## Finding a given band gap among crystals of three elements

Which of 10 crystals of three elements has a band gap of 0.741 eV within 0.100 eV? Candidates calculated in turn with mBJ using VASP. Before the runs, all structures had been relaxed with rev-vdW-DF2.

Mean atomic mass is available for every candidate:

```
candidate        mean atomic mass (u)
Ge3SO6 (P2_1/m)                    35
B3SbN2 (P31m)                      30
GeSnSe2 (Pma2)                     87
CdSnO2 (P4/nmm)                    66
AlBN2 (Pmm2)                       16
GeSnO2 (P2_1/m)                    56
GeSnS2 (Pma2)                      64
Sn4SeS3 (Imm2)                     81
B2PN (Pmm2)                        17
GeSnS2 (P4mm)                      64
```

Previous results for crystals of three elements: higher mean atomic mass, mostly smaller band gap. Used to order the candidates. Began with B2PN, which gives 1.941 eV. Above target. The next candidate, B3SbN2, has a higher mean atomic mass of 30 u and returns 1.895 eV. Above target, so higher mean atomic mass next: GeSnO2, mean atomic mass 56 u, gives 0.906 eV. Too high, so the search moves to a higher mean atomic mass. GeSnS2 (Pma2), with 64 u, gives 1.010 eV. Against the heuristic: GeSnS2 (Pma2) is further from the target. Mean atomic mass is not all that counts. Continuing. We need a lower result, which points to a higher mean atomic mass. CdSnO2, with 66 u, gives 0.775 eV. This crystal fits. No further candidates checked.